Goal: among 10 crystals that contain silicon, one with a longitudinal speed of sound of 7.46 km/s, within 0.10 km/s. Candidates run one by one with PET-OMAD-S+D3(BJ) in UPET. Known mean atomic mass of the candidates:

| candidate | structure | mean atomic mass (u) |
|---|---|---|
| SiGePbN4 | Pm | 52.0 |
| ZrSi5C6 | P31m | 25.3 |
| Hf3Si3N8 | C2 | 52.3 |
| NaAlSi2N4 | I-4 | 20.3 |
| Ti3Si3N8 | P-6 | 24.3 |
| Zr2SiN4 | I-42d | 38.1 |
| WMo2Si6 | C222 | 60.5 |
| HfSiC2 | P6_3mc | 57.6 |
| Si4SnC5 | R3m | 29.1 |
| Zr3Si3N8 | C2 | 33.6 |

For crystals that contain silicon, earlier results link a higher mean atomic mass mostly to a lower longitudinal speed of sound, which guides the next choice.

WMo2Si6 first: 7.33 km/s. The value lies below the target, and a candidate with a lower mean atomic mass is taken: HfSiC2 (57.6 u), which gives 5.84 km/s. Contrary to the guide, HfSiC2 is further off. Mean atomic mass alone does not set the result. Continuing. Since the value is too low, a crystal with a lower mean atomic mass is chosen next. This is Zr2SiN4, with 38.1 u, and it gives 7.52 km/s. This is the crystal sought, found after three runs.